We search for the biaxial strain in the (111) plane at which the static permittivity of TiCoSb (half-Heusler) reaches 30.5 within 0.1, computing each run with PBEsol in VASP. We restrict the calculations to the settings -3, -2, -1 and 0 %, since the setup admits no others.

Starting at -3 %, we find 29.3. With the first setting at the edge of the range and its value too low, the search has only one direction to go. It proceeds to -1 %, which gives 30.1.

Drawing a straight line through the last two results, we expect the target at about 0.0 %. The run at 0 %, the nearest setting, yields 30.5. The value falls within the tolerance. We stop the search.

The table that follows gives the complete list of runs, ordered as we perform them.

| strain (%) | static relative permittivity |
|---|---|
| -3 | 29.3 |
| -1 | 30.1 |
| 0 | 30.5 |